I searched 16 crystals that contain tantalum for a band gap of 3.33 eV, with a tolerance of 0.20 eV, calculating one candidate at a time with B3LYP in VASP 6.6.1. All geometries had been relaxed with PBE before I ran these calculations.

The table below gives the known mean atomic mass of each candidate.

| candidate | structure | mean atomic mass (u) |
|---|---|---|
| LaTaSi2O8 | I-4m2 | 42 |
| TaSbO4 | Cmmm | 61 |
| Li2TaNbO6 | C2 | 38 |
| Na2TaNbO6 | P4mm | 42 |
| Na2TaNbO6 | Fm-3m | 42 |
| LaTaGe2O8 | I-4m2 | 49 |
| NaLiTaNbO6 | C2 | 40 |
| K2TaNbO6 | Fm-3m | 45 |
| ScTaO4 | P-4m2 | 48 |
| NdTaZnPbO6 | F-43m | 69 |
| TaTe4 | P4/mcc | 138 |
| LaTi2TaO8 | I-4m2 | 45 |
| TaNbP2O10 | P4mm | 35 |
| KTaO3 | cubic perovskite | 54 |
| Na2TaNbO6 | C2 | 42 |
| TaPO5 | P4/nmm | 42 |

Earlier results for crystals that contain tantalum suggest that the band gap is mostly smaller when the mean atomic mass is higher. That guided my choice. I began with Na2TaNbO6 (Fm-3m). Its band gap comes out at 3.54 eV. Since the value is too high, the next choice is K2TaNbO6, whose mean atomic mass is higher at 45 u. The result is 3.42 eV. So this crystal is the answer, after two runs.